### Finding the biaxial strain in the (0001) plane at which Dy (hcp) reached the density of states near the Fermi level we wanted

The question was at which biaxial strain in the (0001) plane the density of states near the Fermi level of Dy (hcp) would reach 2.705 states/eV per atom, within 0.004 states/eV per atom, and we answered it with r2SCAN calculations in VASP. The geometries came from an earlier relaxation with LDA. Only the settings -1, 0, +0.5 and +1 % are admissible for the calculations.

We started at +1 % and got 2.749 states/eV per atom. That first run, at the outermost setting, gave a value that was too high. Nothing lay past it, so we went the other way to 0 %, and the result was 2.707 states/eV per atom. So we had hit the target within the tolerance and stopped.